Calculations with WC in SIESTA are used to determine the biaxial strain in the (001) plane at which GaAlP2 (P-4m2) has a mean nearest-neighbour distance of 2.386 Å, within 0.002 Å. Because the runs were restricted to -2, -1, 0, +1 and +2 %, intermediate settings are not considered here.

Starting at 0 %, the calculation returns 2.373 Å. As the result is too low and stretching a crystal usually moves its atoms apart, the search moves to +1 %. That run gives 2.381 Å.

The last two runs, joined by a straight line, point to roughly +1.6 %. Since +2 % is the nearest setting available, it is calculated next and gives 2.389 Å. The target 2.386 Å falls between the results for +1 % and +2 %, which are adjacent settings. Both miss the tolerance. Closest: +2 %, at 2.389 Å. A straight line between the two results crosses the target near +1.6 %.